The aim is to identify, among 12 crystals that contain oxygen, one with a formation energy of −1.691 eV/atom within 0.060 eV/atom, and to this end the candidates are calculated one at a time with GAM in VASP 6.6.1. Previous calculations supply the mean nearest-neighbour distance of all candidates considered here, which are listed in the following table.

```
candidate    structure  mean nearest-neighbour distance (Å)
SrSnO3          I4/mcm                                2.196
Y2O3             P-3m1                                2.287
KBaTa2O6         Fm-3m                                2.211
KBaV2O6          Fm-3m                                2.124
ZnSnO3          I4/mcm                                2.095
Na2InH4ClO4     P4/nmm                                1.418
BaCaSnO4        Cmc2_1                                2.195
Y2NiO4          I4/mmm                                2.041
BaSrSnO4        Cmc2_1                                2.224
KBaHf2O6         Fm-3m                                2.271
SrMg2O3           Immm                                2.147
RuO2            rutile                                1.968
```

The choice of candidates is guided by earlier results for crystals that contain oxygen, in which the formation energy is mostly lower where the mean nearest-neighbour distance is larger. The first candidate is SrMg2O3, and its formation energy is calculated to be −2.229 eV/atom. This falls short of the target, and the search therefore turns to a crystal with a smaller mean nearest-neighbour distance, namely Y2NiO4 (2.041 Å). Its result is −2.114 eV/atom. Since this is too low, a crystal with a smaller mean nearest-neighbour distance is taken next: RuO2, with a mean nearest-neighbour distance of 1.968 Å, which gives −0.692 eV/atom. Across the three runs carried out, no crystal met the requirement. The guiding rule and the values already obtained indicate that the desired mean nearest-neighbour distance should lie between 1.968 Å and 2.041 Å, and because none of the untried candidates falls inside these bounds, the search was brought to an end. The nearest value was found for Y2NiO4, namely −2.114 eV/atom.